Among 10 crystals of space group Pn-3m, we looked for one with a volume per atom of 35.16 Å³, within 2.00 Å³. The volume per atom was calculated with PBE in VASP, candidate by candidate. The mean atomic mass was already known for every candidate. It is listed below.

| candidate | mean atomic mass (u) |
|---|---|
| SiO2 | 20 |
| NbC2 | 39 |
| C2N | 13 |
| LiPb2 | 140 |
| Ga2H | 47 |
| Ca2Hf | 86 |
| TiTa2 | 137 |
| Pb2Se | 164 |
| Fe2O | 43 |
| Y2F | 66 |

Among crystals of space group Pn-3m, a higher mean atomic mass had mostly gone with a larger volume per atom in earlier results. We used this to choose. We started with C2N. It gave 6.66 Å³. The result was below the target. We chose TiTa2, whose mean atomic mass was higher at 137 u. It gave 25.24 Å³. Too low. The next candidate needed a higher mean atomic mass. Pb2Se had 164 u and gave 46.78 Å³. Fitting a straight line to the last two results gave a mean atomic mass of about 149 u. The next run was on LiPb2, with 140 u. The value was 32.51 Å³. The target window for mean atomic mass was set at 140 u to 164 u. It followed from the earlier results and the rule that guided the search. No candidate left untried had a mean atomic mass inside it. The nearest value was LiPb2's, 32.51 Å³. The search ended there.